At which biaxial strain in the (0001) plane does the mean nearest-neighbour distance of Zn2HgS3 (P3m1) come to 2.374 Å, within 0.001 Å? This is determined from r2SCAN calculations carried out in VASP. Within the present scheme, calculations are possible exclusively at -1, -0.5, 0, +0.5 and +1 %.

At 0 %, the first calculation yields 2.377 Å. The current value is too high. It is known that stretching a crystal usually moves its atoms apart. The search therefore moves to −1 %, which yields 2.370 Å. Linear estimation from the last two results places the target near −0.43 %. The closest setting available is −0.5 %, where the value is 2.374 Å. The result is within the tolerance, so the search is complete after three runs.